At which biaxial strain in the (001) plane does the density of Ge4TeSe2S (Pm) reach 5.377 g/cm³, within 0.020 g/cm³? Calculations with rev-vdW-DF2 in VASP 6.6.1 answer this. The calculations can be done at -2, -1, 0, +1 and +2 % only.

At 0 %, the first run yields 5.199 g/cm³. A value that is too low calls for a change of setting. Since stretching a crystal usually lowers its density, the change went toward -1 %. This gave 5.279 g/cm³. The last two runs suggest, on a straight line, about -2.2 %. So the next run is at -2 %, the nearest setting. It gives 5.364 g/cm³. This matches the target within the tolerance, so the search ends after three runs.